The aim is to find the strain along [010] under uniaxial stress for which ZrHfO4 (Pc) has an effective hole mass of 2.06 mₑ, with a tolerance of 0.01 mₑ. Each run is a calculation with PBE in VASP. Calculations are available only at the following settings: 0, +0.8, +1.6 and +2.4 %.

Starting at 0 %, we obtain 1.91 mₑ. The first run was made at an extreme setting, and the result was below the target. Only one side of the range is left to try. With +0.8 % the value is 1.97 mₑ. That moved in the right direction but fell short, so we go on to +1.6 % and get 2.06 mₑ. This is within the tolerance, so the search stops here.